**The bulk modulus of crystals that contain magnesium and the choice of a candidate**

Among 8 crystals that contain magnesium, a crystal is sought whose bulk modulus is 82.05 GPa, within 1.00 GPa. Each candidate is calculated in turn with PBEsol, using VASP.

For each candidate, previous calculations provide the formation energy, as shown below.

```
candidate     structure  formation energy (eV/atom)
NaLaMg4As4         P2/m                       −0.83
Mg8SiPb3          Pm-3m                       −0.09
MgAl4CdS8         F-43m                       −1.12
Mg3AsP             P3m1                       −0.62
Mg3ZnO4              Cm                       −2.43
MgCd2S3            P3m1                       −0.88
MgZn2       cubic Laves                       −0.14
Mg6SbAs3             Cm                       −0.53
```

Within crystals that contain magnesium, earlier data show that crystals with a higher formation energy mostly have a lower bulk modulus. This is used to direct the search.

The calculation for Mg3ZnO4, the first candidate, gives a bulk modulus of 125.86 GPa. Since the result is too high, MgCd2S3 is chosen next for its higher formation energy of −0.88 eV/atom. The result is 60.37 GPa. From a straight line through the last two points, a formation energy of about −1.39 eV/atom is expected to meet the target. MgAl4CdS8 comes closest at −1.12 eV/atom and gives 86.12 GPa. The search ends here without a match. On the results so far and the rule guiding the search, the sought crystal should have a formation energy between −1.12 eV/atom and −0.88 eV/atom, but none of the untried candidates falls in that range. The nearest result was that of MgAl4CdS8, at 86.12 GPa.